At which biaxial strain in the (0001) plane does the density of W4TeSe7 (P3m1) reach 10.3 g/cm³, within 0.1 g/cm³? Answered by PBE+D3(BJ) calculations in VASP 6.6.1. Runs are possible only at -4.5, -3, -1.5 and 0 %.

The first setting, -1.5 %, gives 9.8 g/cm³. Value too low. Because stretching a crystal usually lowers its density, the search moves to -3 %. Result: 10.1 g/cm³.

The last two points, joined by a straight line, give about -4.0 %. Closest available is -4.5 %, giving 10.3 g/cm³. This is within tolerance, and the search ends after three runs.